## Search over thickness of a film with (110) faces for the target minimum direct gap of CsCl (CsCl type)

The goal is the thickness of a film with (110) faces that brings the minimum direct gap of CsCl (CsCl type) to 4.556 eV, with a tolerance of 0.008 eV. The runs use LDA in VASP. We can run calculations only at 8.4, 11.2, 14 and 16.8 Å.

At 16.8 Å, the first calculation yields 4.584 eV.

Because the first run already sits at an extreme setting and its value is too high, the search can only move in one direction. The next run takes 14 Å and yields 4.559 eV.

The result matches the target of 4.556 eV within the tolerance, and the search stops after two runs.